### Search over strain along [010] under uniaxial stress for a chosen minimum direct gap of BeSiN2 (Pna2_1)

Target: a minimum direct gap of 5.499 eV for BeSiN2 (Pna2_1), within 0.004 eV. Calculations with LDA in GPAW with local orbitals search over strain along [010] under uniaxial stress. The structures used here were relaxed with PBEsol in advance. The search is limited to runs at -2.4, -1.6, -0.8 and 0 %.

At 0 %, the result is 5.552 eV.

The first run used the extreme setting and gave a value that is too high, so only settings on one side remain. The next is -0.8 %, which gives 5.527 eV.

On a straight line through the last two points, the target lies at about -1.70 %. A run at the nearest setting, -1.6 %, gives 5.497 eV.

The result lies within tolerance, and the search is complete after three runs.